Using PET-OMAD-S in UPET, the mean nearest-neighbour distance is calculated for candidates from a set of 8 crystals of space group Pmna, one after another, until one reaches 2.57 Å within 0.02 Å. The following table gives the known mean atomic mass of every candidate.

| candidate | mean atomic mass (u) |
|---|---|
| CdTe5 | 125 |
| HgTe5 | 140 |
| ScTaPb2S6 | 83 |
| ZrTiTa2W2 | 145 |
| SiGe | 50 |
| SnSb | 120 |
| ZnTe5 | 117 |
| GeSn | 96 |

Among crystals of space group Pmna, a higher mean atomic mass has mostly gone with a larger mean nearest-neighbour distance in earlier results, and the search makes use of this.

The calculation for ZnTe5, the first candidate, gives 2.91 Å.

The result lies above the target, so the search turns to ScTaPb2S6, whose mean atomic mass of 83 u is lower. Its calculated value is 2.52 Å.

The last two results, joined by a straight line, indicate a mean atomic mass of about 87 u. The next candidate is therefore GeSn, whose mean atomic mass of 96 u is closest, and the calculation gives 2.56 Å.

This is close enough to the target of 2.57 Å, and the search among the crystals ends here.